### Biaxial strain in the (0001) plane needed for a target band gap of ZrSe2 (CdI2 type)

For ZrSe2 (CdI2 type), the band gap depends on the biaxial strain in the (0001) plane. Runs with r2SCAN in VASP 6.6.1 find the biaxial strain in the (0001) plane that gives 0.382 eV, within 0.007 eV. Before these calculations, the structures had been relaxed with PBE+D3(BJ). Only the settings -1, 0, +1 and +2 % can be computed.

Run 1 is at -1 %. It gives 0.238 eV.

The value from the first run is too low. That run used an extreme setting, so only one direction is left. We take +1 % next. The result is 0.342 eV.

A straight line through the last two runs reaches the target at about +1.8 %. The nearest available setting is +2 %. It gives 0.385 eV.

The target 0.382 eV is met within the tolerance. The search ends here.